At which biaxial strain in the (001) plane does the band gap of Ga2In2GeO8 (C2/m) come to 2.49 eV, within 0.01 eV? The following runs with r2SCAN in VASP 6.6.1 settle this. Only the settings -3, -2, -1 and 0 % can be used for runs.

We start at 0 % and obtain 2.20 eV. The first run used the setting at one end of the available range, and its result was too low. That leaves only the settings on one side, so the workflow moves on to -1 %, which gives 2.30 eV. A linear estimate based on the last two runs points to about -2.9 %. At -3 %, the closest setting available, we obtain 2.49 eV. The result is within the tolerance, which ends the search.

All runs described so far are summarized below, listed in the order they were performed.

| strain (%) | band gap (eV) |
|---|---|
| 0 | 2.20 |
| -1 | 2.30 |
| -3 | 2.49 |